For Hf2Se3S (P3m1), the biaxial strain in the (0001) plane yielding a maximum zone-centre phonon frequency without LO shift of 315.30 cm⁻¹ to within 1.00 cm⁻¹ is sought. PBE+D3(BJ) calculations with VASP 6.6.1 are used for this purpose. The accessible settings were limited to -2, -1, 0, +1 and +2 %, and no intermediate values were considered.

The search is started at +2 %, where 289.77 cm⁻¹ is obtained. The value from the first run at an extreme setting was found to be too low, which left settings on one side only. +1 % was taken next and gave 296.27 cm⁻¹. A linear estimate from the last two runs places the target near -1.9 %, so the closest available setting, -2 %, is used next and yields 315.05 cm⁻¹. The result falls within the tolerance, and the search was terminated at this point.

All runs described above are listed in the table below in the order in which they were performed.

```
strain (%)  max. phonon at Γ, no LO shift (cm⁻¹)
2                                         289.77
1                                         296.27
-2                                        315.05
```